The task is to pick, from 10 crystals that contain calcium, one with a maximum zone-centre phonon frequency without LO shift of 205.8 cm⁻¹, allowing 9.0 cm⁻¹ either way. The maximum zone-centre phonon frequency without LO shift of each candidate is calculated with r2SCAN in GPAW, one at a time. The following table gives, for each candidate, the volume per atom found in earlier calculations.

```
candidate            volume per atom (Å³)
CaGa2 (cubic Laves)                20.500
CaAl2S4 (spinel)                   21.069
CaSi2 (R-3m)                       22.496
Ca2FeH6 (Fm-3m)                     9.488
Ca3AsI3 (Pm-3m)                    34.621
CaIn2 (cubic Laves)                26.745
CaBr2 (rutile)                     33.768
CaCd2As2 (P-3m1)                   24.203
CaF2 (fluorite)                    13.424
CaRh2 (cubic Laves)                17.808
```

To choose among the candidates, we relied on a trend seen in earlier results for crystals that contain calcium: a larger volume per atom mostly goes with a lower maximum zone-centre phonon frequency without LO shift.

1. The first candidate is Ca2FeH6, and its maximum zone-centre phonon frequency without LO shift comes out as 1752.8 cm⁻¹.
2. The result is above the target. Following the rule of thumb, we turn to a larger volume per atom and try CaBr2 (33.768 Å³), which gives 208.3 cm⁻¹.

That matches the target of 205.8 cm⁻¹, and so this crystal is the one sought. The search took two runs in total.